At which biaxial strain in the (001) plane does the density of states near the Fermi level of RbAlCuN2 (P-4m2) reach 0.604 states/eV per atom, within 0.004 states/eV per atom? I answer this question with calculations using PBEsol in VASP 6.6.1. Calculations are available only at the following settings: 0, +0.5, +1 and +1.5 %.

The run at 0 %, with which I began, gives 0.522 states/eV per atom. I began at one end of the range of settings, and the result there was too low. All remaining candidates lie on the opposite side, so the second run uses +1 %. It gives 0.560 states/eV per atom. I continued in the same direction, to +1.5 %, since the previous step had not gone far enough. The result there is 0.603 states/eV per atom. The result falls within the tolerance, and three runs were enough to reach it.